# Search over biaxial strain in the (001) plane for a target minimum direct gap of AlInAg2Te4 (I-4)

The target was a minimum direct gap of 0.49 eV, within 0.01 eV, for AlInAg2Te4 (I-4), to be reached by choosing the biaxial strain in the (001) plane. The calculations were done with PBE in GPAW 26.7.0. The settings open to the runs were limited to -1.6, -0.8, 0, +0.8 and +1.6 %.

At 0 %, the first result was 0.53 eV. Since the result was too high and a single run did not show the direction, -0.8 % was tried next. The value there was 0.56 eV. A straight line through the last two runs reached the target at about +1.07 %. The nearest available setting was +0.8 %, which gave 0.51 eV. The straight line through the two latest points met the target at about +1.44 %. At +1.6 %, the nearest available setting, the result was 0.49 eV. The run at +1.6 % gave 0.49 eV, close enough to 0.49 eV, so no further runs were made. The search took four runs.